Among 12 crystals of space group Pmc2_1, one with a minimum optical phonon frequency of 64.06 cm⁻¹ within 2.00 cm⁻¹ is sought. r2SCAN calculations in the unnamed code, one candidate at a time.

Already known mean atomic mass per candidate:

| candidate | mean atomic mass (u) |
|---|---|
| GaInAsN | 68.4 |
| ZnAlNO | 30.6 |
| MgZnS2 | 38.5 |
| MgZnO2 | 30.4 |
| MgZnSe2 | 61.9 |
| ZnBeSe2 | 58.1 |
| ZnBeTe2 | 82.4 |
| GaInAsP | 72.6 |
| ZnBeS2 | 34.6 |
| Na2SrCdSb2 | 81.6 |
| MgZnTe2 | 86.2 |
| ZrTiO4 | 33.8 |

For crystals of space group Pmc2_1, earlier results link a higher mean atomic mass mostly to a lower minimum optical phonon frequency. The choice of candidates follows this. For Na2SrCdSb2, the first candidate, minimum optical phonon frequency is 46.45 cm⁻¹. Since the target is undershot, the next candidate is MgZnSe2, whose mean atomic mass is lower at 61.9 u, and it returns 51.58 cm⁻¹. Below the target, so a lower mean atomic mass is tried next. ZnBeSe2, at 58.1 u, gives 63.96 cm⁻¹. Match found after three runs: this crystal meets 64.06 cm⁻¹ within tolerance.